## Worked exercise: searching point defects in crystals that contain aluminium for a given maximum gap near the Fermi level

Among 12 point defects in crystals that contain aluminium, one with a maximum gap near the Fermi level of 1.83 eV, within 0.20 eV, is to be found. Candidates are calculated one by one with PBEsol in VASP.

The table below lists the change in volume per atom for each candidate, taken from earlier calculations.

| candidate | crystal structure | defect | change in volume (%) |
|---|---|---|---|
| AlGaIn2N4 | I-4 | Ge-doped, cell of 32 atoms | 0.52 |
| Sc2AlInN4 | I-4m2 | Ga-doped, cell of 32 atoms | -0.93 |
| Al3InN4 | Pm | 12.5% C | 1.45 |
| KAlSiO4 | P31c | 16.7% Ba | 0.35 |
| Ga3AlN4 | P3m1 | Mg-doped, cell of 32 atoms | 1.30 |
| AlH3 | Pnnm | 8.33% Ge | 2.00 |
| Al4PN3 | Pm | C-doped, cell of 32 atoms | 0.33 |
| Al2In2Sb3As | Pmm2 | Ti-doped, cell of 32 atoms | -0.83 |
| AlGaO3 | C2/m | 16.7% Si | 0.63 |
| LuAlO3 | R3c | 12.5% Cd | 5.76 |
| AlInAs2 | P-4m2 | 25% Cd, +2.4% biaxial strain in the (001) plane | -0.07 |
| Al5GaAs3P3 | P3m1 | 8.33% S | -0.80 |

We can be guided by a trend seen before in point defects in crystals that contain aluminium: those with a larger change in volume per atom mostly have a larger maximum gap near the Fermi level.

Starting with Al3InN4 with 12.5% C, we find a maximum gap near the Fermi level of 1.37 eV.

Too low. We therefore choose AlH3 with 8.33% Ge, whose change in volume per atom is larger (2.00 %), and find 1.78 eV.

Since this crystal meets the target, the search is finished after two runs.